Which pressure yields a longitudinal speed of sound of 6.14 km/s (within 0.01 km/s) for RuSe2 (Pa-3)? We answer with PBEsol calculations in Quantum ESPRESSO 7.5. Runs are possible at 0, 1.5, 3, 4.5 and 6 GPa, and at no other setting.

The search begins at 0 GPa, which gives 6.00 km/s. Since the first run sits at the end of the range and falls short, the next step goes the only way left. We try 1.5 GPa and obtain 6.07 km/s. The last two runs, joined by a straight line, reach the target near 3.0 GPa. The run at 3 GPa, the nearest setting, returns 6.14 km/s. With this run the target 6.14 km/s is met within the tolerance. The search is complete after three runs.